Runs with PBEsol in the unnamed code are used to find the biaxial strain in the (11-20) plane at which Ti2Pt2SiGe (R3m) has a density of 9.683 g/cm³, to within 0.020 g/cm³. Calculations are available only at the following settings: -1, 0, +1 and +2 %.

Starting at 0 %, the result is 9.583 g/cm³.
It is known that stretching a crystal usually lowers its density. With the current value too low, the next run therefore uses −1 % and returns 9.695 g/cm³.
This value is acceptable, being within the tolerance, and the search concludes with two runs in all.
By interpolation, the value would be exactly 9.683 g/cm³ at about −0.89 %.